# Crystals of space group Cmm2: locating a crystal with a prescribed band gap

We searched 16 crystals of space group Cmm2 for a crystal whose band gap equals 1.894 eV to within 0.100 eV, calculating one candidate at a time with PBE in Quantum ESPRESSO 7.5. Structural relaxation had been carried out beforehand with PBEsol, and those structures were used without change. The table below lists the mean atomic mass, known in advance for each candidate.

| candidate | mean atomic mass (u) |
|---|---|
| TaIr2RuO8 | 66.20 |
| TiNbV2O8 | 30.89 |
| Sc3In5N8 | 51.31 |
| MnFe2PtB2 | 63.89 |
| TaWMo2 | 139.17 |
| TaNbMo2 | 116.44 |
| ZrSi2GeO8 | 29.00 |
| ZrSiSn2O8 | 40.39 |
| TaCu3As2I2 | 96.90 |
| HfGe2SnO8 | 47.54 |
| TiTaMo2 | 105.18 |
| HfTi2Pb3O9 | 69.32 |
| Al2In2Sb3As | 90.48 |
| CaLaBi | 129.32 |
| Si2GeSnO8 | 31.29 |
| HfSi2GeO8 | 36.27 |

Earlier results for crystals of space group Cmm2 had shown a tendency for those with a higher mean atomic mass to have a smaller band gap, and the search made use of this.

The search began with TaCu3As2I2, which gave 0.463 eV. Since the value fell short of the target, the next candidate had a lower mean atomic mass. This was HfGe2SnO8 (47.54 u), which gave 1.842 eV. This matched the target of 1.894 eV within the tolerance, so this crystal was the one being looked for.